On the pressure required for a chosen lattice parameter c in LaTaSi2O8 (I-4m2)

For LaTaSi2O8 (I-4m2), the lattice parameter c is to be brought to 5.9624 Å, within 0.0020 Å, by varying the pressure. Calculations with PBEsol in the unnamed plane-wave code supply the values. The accessible settings are limited to 0, 2.5, 5 and 7.5 GPa.

The search begins at 0 GPa, which gives 5.9775 Å.

It is established that pressure usually shortens the lattice parameters. With the value so far too high, the search continues at 2.5 GPa. The result is 5.9625 Å.

This meets the tolerance. The search is complete.